The question is at which biaxial strain in its plane the minimum direct gap of GeSe (single layer) reaches 1.263 eV, within 0.010 eV. It is answered by MS2 calculations in GPAW 26.7.0. Runs can be performed at the following settings only: -0.8, 0, +0.8 and +1.6 %.

The first run is made at 0 %, and 1.205 eV is obtained.

Too low a value is found, but one run does not show the direction. A second run at -0.8 % gives 1.135 eV.

Linear estimation from the last two runs points to about +0.66 %, so +0.8 % is used as the nearest setting. This yields 1.269 eV.

This result is accepted, as it falls within the tolerance of the target. The search required three runs.